Runs with PBEsol in GPAW 26.7.0 are used to find the pressure at which Li2NbOsS6 (R-3) reaches a density of 5.121 g/cm³. A deviation of up to 0.020 g/cm³ is accepted. Calculations are available only at 0, 2, 4, 6 and 8 GPa.

A first calculation at 8 GPa yields 5.232 g/cm³. A result that is too high calls for a change of setting. The change is chosen because pressure raises the density. 4 GPa is taken next. It yields 5.002 g/cm³. The straight line through the last two points gives 6.1 GPa. The nearest possible setting is 6 GPa. There the value is 5.122 g/cm³. The result matches the target of 5.121 g/cm³ within the tolerance. No further run is needed.